### Which of the crystals of three elements has the required minimum direct gap?

Among 14 crystals of three elements, which one has a minimum direct gap equal to 5.4 eV, to within 0.1 eV? We answer this by calculating the minimum direct gap of candidates in turn, using HSE06@PBE in GPAW 26.7.0. The crystal structures had been relaxed beforehand with r2SCAN.

We start from the following table, which gives the known mean atomic mass of each candidate.

```
candidate,mean atomic mass (u)
Ca2GeO4 (Pbam),31.0
BaTeS2 (P-42_1m),82.3
LaTlS2 (R-3m),101.9
Ca2SiO4 (P-3m1),24.6
MgZnO2 (I4_1/amd),30.4
Sr3Ta2O8 (R-3m),57.9
MgZn2O3 (P3m1),33.8
Ca3PbSe4 (Pmmm),80.4
InTlS2 (I4/mcm),95.8
SiGe3O8 (C2/m),31.2
Tl2CO3 (C2/m),78.1
LuTa3O9 (P2_1/m),66.3
MgZn3Cl8 (Immm),42.0
Mg5Zn2O7 (C2/m),26.0
```

Earlier results for crystals of three elements show that those with a higher mean atomic mass mostly have a smaller minimum direct gap. We use this to guide the choice.

1. The first candidate is BaTeS2, whose minimum direct gap comes out at 2.0 eV.
2. The result is below the target. The next candidate should have a lower mean atomic mass, and Ca2SiO4, at 24.6 u, gives 6.0 eV.
3. A linear estimate from the last two results points to a mean atomic mass of roughly 33.3 u. Among those not yet tried, MgZn2O3 lies nearest with 33.8 u, and we obtain 3.0 eV.
4. A straight line through the last two results puts the target at a mean atomic mass of about 26.4 u. Of the candidates left, Mg5Zn2O7 (26.0 u) comes nearest, and it gives 5.4 eV.

That matches the target of 5.4 eV, so this crystal is the one sought.